**The elastic constant C44 of crystals that contain carbon and the choice of a suitable crystal**

From 15 crystals that contain carbon, a crystal is to be identified whose elastic constant C44 is 200 GPa, within 8 GPa. The elastic constant C44 is obtained one candidate at a time from PBEsol calculations in VASP.

Earlier calculations provide the formation energy for every candidate, as shown below.

| candidate | structure | formation energy (eV/atom) |
|---|---|---|
| CaAl2C2 | P-3m1 | -0.2559 |
| Zr2HfCN2 | P-3m1 | -1.6674 |
| Rb2PtC2 | P-3m1 | -0.0247 |
| Hf3TaC4 | Pm-3m | -0.9653 |
| Ti2TaC2N | P-3m1 | -1.2102 |
| NbV3C4 | Pm-3m | -0.4899 |
| HfMoC2 | P-3m1 | -0.1483 |
| SrAl2C2 | P-3m1 | -0.1330 |
| Ge2C | I4_1/amd | 0.5889 |
| K2PtC2 | P-3m1 | -0.0392 |
| Zr2PC | P-3m1 | -1.0170 |
| Ta6CN2 | P-31m | -0.9240 |
| Al2CO | R-3m | -1.3175 |
| NbWC | P4/nmm | -0.4003 |
| Cs2PtC2 | P-3m1 | -0.0514 |

The choice is guided by earlier results for crystals that contain carbon: where the formation energy is higher, the elastic constant C44 mostly takes a smaller value.

Starting with Cs2PtC2, the calculated elastic constant C44 is 5 GPa. To raise the result, the search moves to a lower formation energy: Zr2HfCN2, with -1.6674 eV/atom, gives 198 GPa. This crystal therefore satisfies the condition, and the search ends after two runs.